### Ga2B3P5 (Imm2): finding the strain along [001] under uniaxial stress that gives the wanted minimum direct gap

For Ga2B3P5 (Imm2), which strain along [001] under uniaxial stress gives a minimum direct gap of 0.607 eV? A result within 0.010 eV counts. We find out with PBE in VASP. The structures used here come from an earlier relaxation with PBEsol. Only a fixed set of settings can be run: -2.4, -1.2, 0, +1.2 and +2.4 %.

The first try is at 0 %, and it gives 0.709 eV. We are above the target, but one run gives no direction. The second run, at +1.2 %, gives 0.760 eV.

Using a straight line through the last two runs, we expect the target near −2.4 %. The closest setting is −2.4 %, and it gives 0.603 eV. Good, that is within the tolerance. No more runs are needed.